Adjusting the share of In replaced by Al to reach a target band gap in InAgSe2 (I-42d)

At which share of In replaced by Al does the band gap of InAgSe2 (I-42d) come to 1.30 eV, within 0.07 eV? This is found out here by a series of calculations with r2SCAN, carried out in VASP. It should be kept in mind that runs are possible at 0, 25, 50, 75 and 100 % and at no other settings.

To begin with, a calculation is made at 100 %. It gives 1.78 eV. The first run was made at an end of the range, and the value obtained was too high. Only the settings on one side therefore remain, so 75 % is tried next. It gives 1.33 eV. The result is close enough to the target, 1.30 eV, and no further runs are needed. In total, two runs were made.